We seek, among 11 crystals of four elements, a crystal whose mean nearest-neighbour distance equals 2.5525 Å to within 0.0200 Å, calculating the mean nearest-neighbour distance of each candidate in turn with VASP 6.6.1 using LAK.

Listed below is the known mean atomic mass of each candidate crystal.

```
candidate    structure  mean atomic mass (u)
ZrTiGe2O6        Fm-3m                 38.03
Ti2NbNi2Si3         Pm                 48.79
BaTaSbO6         F-43m                 59.56
CaTi2PbO6         Cmcm                 43.90
BaSrFeH6         F-43m                 31.87
SrHf2PbO6        P-6m2                 74.78
HfSi2GeO8         Immm                 36.27
ZnCd3Se2S2        P3m1                 78.08
MgPb2TeO6        Fm-3m                 66.23
HfTi4CrN6         P3m1                 42.17
LiTaCu2S4        P-42m                 55.40
```

For crystals of four elements, earlier results show that the mean atomic mass and the mean nearest-neighbour distance mostly rise together, with a higher mean atomic mass usually coinciding with a larger mean nearest-neighbour distance, and the search made use of this.

1. Calculated first, CaTi2PbO6 has a mean nearest-neighbour distance of 2.0920 Å.
2. As the result falls short of the target, the search turns to a crystal with a higher mean atomic mass, namely ZnCd3Se2S2 (78.08 u), and obtains 2.5577 Å.

This crystal is therefore the one that was sought, and the search ended there.